The aim was to identify, among 11 crystals of space group P3m1 that contain sulfur, a crystal whose minimum direct gap is 1.06 eV to within 0.10 eV, with each candidate calculated in turn by GLLB-SC in GPAW 26.7.0. The crystal structures used in these calculations had previously been relaxed at the r2SCAN level.

For every candidate, the mean atomic mass was available beforehand and is given below.

```
candidate	mean atomic mass (u)
Zn5HgSe2S4	67.81
Zn2Cd2SeS3	66.34
ZnHgSeS	94.25
MgCdS2	50.21
Zn4TeSe2S	72.39
MgZn3S4	43.59
Mg2Zn2SeS3	44.32
ZnCdSeS	72.21
AlAgS2	49.74
Zn6Te3Se2S	80.42
Zn4TeSeS2	66.53
```

The choice among the candidates is guided by earlier results for crystals of space group P3m1 that contain sulfur, in which a higher mean atomic mass mostly came with a smaller minimum direct gap. A first calculation for Mg2Zn2SeS3 gives 3.24 eV. Being too high, this led us to a candidate with a higher mean atomic mass, namely ZnCdSeS (72.21 u), for which the calculation gives 1.79 eV. A linear estimate from the last two results places the target near a mean atomic mass of 86.25 u. The closest remaining candidate is Zn6Te3Se2S, with 80.42 u. It gives 1.02 eV. The search therefore ends with this crystal, which is the one that was sought.